Task: find the biaxial strain in the (0001) plane at which the in-plane stress of PdTe (NiAs type) reaches −1.4 GPa within 0.3 GPa, using PBEsol calculations in the unnamed plane-wave code. Only the settings -1.5, -0.75, +0.75 and +1.5 % are available for runs.

First, at +1.5 %, the result is 2.7 GPa. More stretching needs more tensile stress. With the value too high, the search moves to −0.75 %, which gives −1.4 GPa. The target of −1.4 GPa is met within the tolerance, and the search stops here.